This search goes through 14 crystals that contain silicon to find one with a shear modulus of 71.63 GPa, within 3.00 GPa. The shear modulus is calculated for one candidate at a time, using MACE-MPA-0 in MACE 0.3.16.

The table below lists the volume per atom for each candidate, as found in earlier calculations.

\begin{tabular}{lrr}
\hline
candidate & structure & volume per atom (Å³) \\
\hline
Zr2SiN3 & P-3m1 & 10.9 \\
TiNiSi & half-Heusler & 14.4 \\
NiPt5SiGe2 & Pm & 14.9 \\
Si5PbN8 & Pm & 11.6 \\
Ti2CoNiSi2 & Pmn2\_1 & 13.2 \\
CoNi3SiGe & P3m1 & 11.3 \\
YAg3Si2 & P6/mmm & 19.1 \\
Si6C5 & C2/m & 9.7 \\
Co2PdSi6 & P-3m1 & 14.0 \\
VSi4C5 & Imm2 & 10.8 \\
Ti2SiGeO8 & C2 & 20.0 \\
TiPtSiGe & Pmn2\_1 & 16.2 \\
Si4GeSnC2 & I-4 & 16.1 \\
TiTa2SiC2 & I4mm & 13.5 \\
\hline
\end{tabular}

For crystals that contain silicon, earlier results suggest that the volume per atom and the shear modulus tend to move in opposite directions: a larger volume per atom mostly means a lower shear modulus. That guides which candidate to try.

Our first calculation is for Ti2SiGeO8. The result is 10.17 GPa. To bring the value up, we choose a crystal with a smaller volume per atom, namely TiTa2SiC2 (13.5 Å³). The result is 79.92 GPa. A linear estimate from the last two results points to a volume per atom of roughly 14.3 Å³. The closest remaining candidate is TiNiSi, at 14.4 Å³, which gives 70.73 GPa. The result falls inside the tolerance, so this crystal is the one we were after.